## A target density of states near the Fermi level among crystals of space group C2/m

So here's the problem: of 10 crystals of space group C2/m, which one has a density of states near the Fermi level of 1.80 states/eV per atom, to within 0.04 states/eV per atom? We'll compute the density of states near the Fermi level one candidate at a time, with PW91 in SIESTA. We took the structures as relaxed with PBEsol and then ran the calculations on them. Here's the mean atomic mass of each candidate, known before we start.

| candidate | mean atomic mass (u) |
|---|---|
| CuIr | 127.9 |
| FeCo2 | 57.9 |
| W3Mo2 | 148.7 |
| WP2 | 81.9 |
| Al3Cu4 | 47.9 |
| Cu3Au2 | 116.9 |
| Al2CuB6 | 20.3 |
| PdPt4 | 177.3 |
| CaZrCo4Si4 | 47.9 |
| Al5CoNi2Rh2 | 51.7 |

We can lean on what is known for crystals of space group C2/m. There, those with a higher mean atomic mass have mostly shown a higher density of states near the Fermi level, and this guides the choice. So we try FeCo2 first, and the density of states near the Fermi level is 0.89 states/eV per atom. The value is below the target, so we move to W3Mo2, with its higher mean atomic mass of 148.7 u. It gives 0.52 states/eV per atom. Against what the rule of thumb suggests, W3Mo2 takes us further from the target, which shows the mean atomic mass isn't the whole story. Since that's too low, we look for a higher mean atomic mass. For PdPt4 the mean atomic mass is 177.3 u, and the result is 1.82 states/eV per atom. Since the result is within the tolerance of the target value, this is the crystal we wanted.